### Search among crystals that contain silicon for a target maximum zone-centre phonon frequency without LO shift

Sought is a crystal among 11 crystals that contain silicon whose maximum zone-centre phonon frequency without LO shift is 770.49 cm⁻¹ (within 20.00 cm⁻¹). Candidates are calculated one after the other with GFN1-xTB, using tblite 0.8.0.

The volume per atom of each candidate, known from earlier calculations, is listed in the table below.

| candidate | volume per atom (Å³) |
|---|---|
| TiSi4C5 (R3m) | 11.27 |
| Si3Ge2PbC2 (Pmm2) | 18.77 |
| Si5Ge3PbC3 (P3m1) | 17.71 |
| Si8Ge3Sn (P3m1) | 23.30 |
| Si5SnN8 (F-43m) | 9.44 |
| Si5SnC6 (C2) | 11.54 |
| SiGe (Amm2) | 23.07 |
| TaSi4C5 (R3m) | 11.80 |
| HfSi5C6 (Pm) | 12.02 |
| SiGeSn2 (P3m1) | 27.64 |
| SiGe2Sn3 (P3m1) | 28.02 |

The candidates were chosen with the help of a trend seen in earlier results for crystals that contain silicon: where the volume per atom is larger, the maximum zone-centre phonon frequency without LO shift is mostly lower. For Si5SnN8, the first candidate, a maximum zone-centre phonon frequency without LO shift of 831.65 cm⁻¹ is calculated. The value lies above the target, and a candidate with a larger volume per atom is taken: TiSi4C5 (11.27 Å³), which gives 796.26 cm⁻¹. The linear estimate from the last two results is a volume per atom of about 12.60 Å³. The remaining candidate nearest to that is HfSi5C6, at 12.02 Å³, and it gave 818.81 cm⁻¹. Against the rule of thumb, HfSi5C6 led further from the target, which shows that more than the volume per atom matters. The search is continued nonetheless. Since the value is too high, a larger volume per atom is looked for. Si5Ge3PbC3 (17.71 Å³) is chosen and gives 760.58 cm⁻¹. Since the result lies within the tolerance of the target, the search among the crystals is ended here, after four runs.